Value of the biaxial strain in the (111) plane for a chosen volume per atom in AlCo (CsCl type)

For AlCo (CsCl type), the biaxial strain in the (111) plane is sought at which the volume per atom comes to 11.377 Å³ within 0.020 Å³. The runs use PBEsol in the unnamed code. Calculations are available only at the following settings: 0, +0.75, +1.5 and +2.25 %.

The search begins at 0 %, with a result of 11.245 Å³. The result is too low, and because stretching a crystal usually gives it more volume, the next setting is +1.5 %. It yields 11.512 Å³. A straight line through the two latest runs gives about +0.74 %. Rounded to the nearest setting, +0.75 %, the run yields 11.377 Å³. With this value inside the tolerance, the search is complete after three runs.